Calculations with SevenNet 0.13.0 at the SevenNet-l3i5 level were used to find the biaxial strain in the (001) plane for which the density of CoAgMo6 (Pm-3) lies within 0.02 g/cm³ of 9.92 g/cm³. Only a fixed set of settings could be run, namely -0.8, 0, +0.8 and +1.6 %.

The first run, at 0 %, gave 10.02 g/cm³. It is known that stretching a crystal usually lowers its density. Because the current value was too high, this pointed to +1.6 % as the next setting, and the run there gave 9.79 g/cm³.

According to a linear estimate, the target lies at about +0.70 %. The run at +0.8 %, as close to this as the settings allow, gave 9.91 g/cm³. This falls within the tolerance, and the search was complete.